## Exercise: screening crystals that contain nitrogen by Young's modulus

Problem: among 11 crystals that contain nitrogen, find one with a Young's modulus within 10.00 GPa of 410.92 GPa. Method: GFN1-xTB, in tblite, calculating one candidate after another.

The table below lists the volume per atom for each candidate, taken from earlier calculations.

| candidate | structure | volume per atom (Å³) |
|---|---|---|
| ZrSi4GeN8 | F-43m | 9.767 |
| TiGa3N4 | Pm-3m | 9.959 |
| TiSi5N8 | I-4 | 10.400 |
| B3SbAs2N2 | P3m1 | 12.119 |
| B5As2N3 | Imm2 | 8.589 |
| B6AsN5 | P31m | 7.061 |
| B8P7N | P3m1 | 11.122 |
| AlIn3P3N | P3m1 | 22.898 |
| Ga3InSbN3 | Pmm2 | 15.894 |
| B5P4N | R3m | 10.786 |
| ZrSi5N8 | I-4 | 11.024 |

For crystals that contain nitrogen, earlier results suggest that the Young's modulus tends to be lower when the volume per atom is larger. We let this guide the search. Our first choice is TiGa3N4, which gives 187.80 GPa. Since the value is too low, we look for a smaller volume per atom. B6AsN5, at 7.061 Å³, gives 611.89 GPa. From a straight line through the last two results we estimate a volume per atom of 8.434 Å³. The nearest candidate left is B5As2N3, with 8.589 Å³, giving 459.65 GPa. A straight line through the last two results puts the target at a volume per atom of about 9.078 Å³. Of the remaining crystals, ZrSi4GeN8 comes nearest (9.767 Å³), and it gives 251.59 GPa. The last step is to compare the remaining candidates with the range the search now calls for. By the search rule and the results so far, a volume per atom between 8.589 Å³ and 9.767 Å³ is needed to reach 410.92 GPa. None of the untried candidates has one. With four runs made in total, the search ends, and the closest result belongs to B5As2N3, with 459.65 GPa.